We want the band gap of BaLiBi (P-62m) to come to 0.496 eV, within 0.004 eV, and ask which strain along [0001] under uniaxial stress achieves this. The answer comes from PBE+D3 calculations in CP2K 2026.2. The choice is restricted to -1, 0, +1 and +2 %, since these are the only settings at which a run can be made.

We begin at 0 % and obtain 0.469 eV. This is too low, and a single run does not tell us which way to go. A second run at +2 % gives 0.514 eV. The last two points, joined by a straight line, reach the target at about +1.2 %. At +1 %, the nearest setting, the result is 0.497 eV. The search is finished, since this value is close enough to 0.496 eV. It took three runs.